Candidates: 12 crystals that contain titanium. Target density: 7.4 g/cm³, within 0.4 g/cm³. Method: r2SCAN in GPAW, one candidate at a time. Below, each candidate appears with its known mean atomic mass.

```
candidate           mean atomic mass (u)
TiTaWSi6 (P2)                       64.6
Cs2TiCl6 (Fm-3m)                    58.5
Zr6HfTiN8 (P2/m)                    55.4
TiNbRe2 (C2/m)                     128.3
Ti5Se2S2 (C2/m)                     51.3
TiW (R-3m)                         115.9
Sr2TiIrO6 (P4/mmm)                  51.1
Hf3TiN4 (Cmmm)                      79.9
Mg2TiSiO6 (Cm)                      22.1
TiAlPt4 (F-43m)                    142.5
Ti3Cu (Pm-3n)                       51.8
Ti3VSi8 (Amm2)                      34.9
```

For crystals that contain titanium, mean atomic mass and density tend to rise together. Earlier results show a higher mean atomic mass mostly paired with a higher density. This steers the choice.

Candidate one is Ti5Se2S2. Result: 4.9 g/cm³. The result is too low. Next is Hf3TiN4, with a higher mean atomic mass (79.9 u). It gives 11.9 g/cm³. Linear estimate for the mean atomic mass: about 61.5 u. Nearest remaining candidate: Cs2TiCl6, at 58.5 u. Result: 3.2 g/cm³. A straight line through the last two results puts the target at a mean atomic mass of about 68.8 u. Of the remaining candidates, TiTaWSi6 comes nearest, at 64.6 u. It gives 7.7 g/cm³. TiTaWSi6 gives 7.7 g/cm³. This meets the target, after four runs.